# Search over pressure for a target mean nearest-neighbour distance in Pd8SiGe3 (Pmm2)

The pressure is sought at which Pd8SiGe3 (Pmm2) has a mean nearest-neighbour distance of 2.494 Å (tolerance 0.002 Å). Runs are done with LDA in SIESTA. Only 0, 4, 8 and 16 GPa are available as settings for the runs.

The initial calculation is made at 16 GPa and returns 2.471 Å.
The result so far is too low, and pressure usually brings the atoms closer together. On that basis the search continues with 8 GPa, which returns 2.495 Å.
This is within tolerance of the target, and the search ends.